Calculations with PBEsol0 in VASP, done for one candidate at a time, are used to find which of 14 crystals of four elements has a minimum direct gap of 4.131 eV, within 0.200 eV. Structural relaxation preceded the calculations and was done with PBE. Below, each candidate appears with its known mean atomic mass.

```
candidate    structure  mean atomic mass (u)
AlIn2Cu3O6        C2/m                    45
YScGaN3           I4mm                    41
Ba2TiSnO6         Pmm2                    54
BaSrHf2O6        I-42m                    68
Mg2ScVO6            Cc                    24
YScInN3           I4mm                    48
AlGaInSb3         P3m1                    96
YScAlN3           I4mm                    34
Mg2ZrSiO6           R3                    26
AlGaBAs3          P3m1                    55
LaCuNCl            R3m                    63
CaAl2Si2O8       P-3c1                    21
Al2Ga4As3P3       P3m1                    54
SrCaTi2O6         I4mm                    32
```

In earlier results for crystals of four elements, those with a higher mean atomic mass were mostly the ones with a smaller minimum direct gap. This is used to pick the next candidate.

Starting with YScInN3, the calculation gives 2.424 eV. With the value below the target, SrCaTi2O6 is tried next for its lower mean atomic mass of 32 u. The result is 4.240 eV. With this crystal found, the search is complete after two runs.